r2SCAN calculations in VASP, one candidate at a time, are used to find which of 14 films with (11-20) faces has an electron affinity of 2.94 eV to within 0.07 eV. The crystal structures had been relaxed with PBEsol before these calculations.

Earlier calculations give the band gap of each candidate:

| candidate | crystal structure | film | band gap (eV) |
|---|---|---|---|
| AlBAs2(11-20) | R3m | 7.4 Å | 0.931 |
| Si3SnC4(11-20) | P3m1 | 8.0 Å | 0.725 |
| Al2In3Sb4As(11-20) | R3m | 8.9 Å | 1.046 |
| TlBiTeSe(11-20) | R3m | 6.6 Å | 0.411 |
| SrCa4S5(11-20) | R-3m | 8.1 Å | 2.733 |
| MgTe(11-20) | wurtzite | 16.0 Å | 3.284 |
| TiTl2F6(11-20) | P-3m1 | 11.8 Å | 3.936 |
| SnPbSeS(11-20) | R3m | 6.3 Å | 0.397 |
| AlH3(11-20) | R-3c | 4.4 Å | 3.615 |
| LiAgCl2(11-20) | R3m | 4.0 Å | 3.842 |
| Sc2TeSeO(11-20) | R3m | 5.5 Å | 1.660 |
| SrAl2Si2(11-20) | P-3m1 | 8.4 Å | 0.625 |
| Pb2SeS(11-20) | P3m1 | 7.6 Å | 1.765 |
| Al5Ga3B2N10(11-20) | – | 8 Å, B at the surface | 2.673 |

The choice of candidates follows a trend seen earlier for films with (11-20) faces. Those with a larger band gap mostly have a smaller electron affinity. First candidate: Al2In3Sb4As(11-20), electron affinity 3.95 eV. Too high, so a crystal with a larger band gap is next: SrCa4S5(11-20) (band gap 2.733 eV). It gives 1.88 eV. From the last two results on a straight line, the target lies at about 1.869 eV in band gap. The run on Pb2SeS(11-20) (1.765 eV) gives 2.96 eV. The result is close enough to 2.94 eV, and the search ends with this crystal.